At what share of Cr replaced by Mo does the lattice parameter a of Cr3Si (Pm-3n) reach 4.6635 Å, within 0.0200 Å? To be settled by PBE calculations in VASP. Calculations are limited to the settings 0, 33.3, 50, 83.3 and 100 %.

Starting at 0 % gives 4.5108 Å. A value below the target at the end of the range leaves only one direction open. The run with 50 % comes next and gives 4.7278 Å. From a linear estimate the target lies at about 35 %. The run at 33.3 %, as near as is available, gives 4.6628 Å. Inside the tolerance, so search finished. Total: three runs.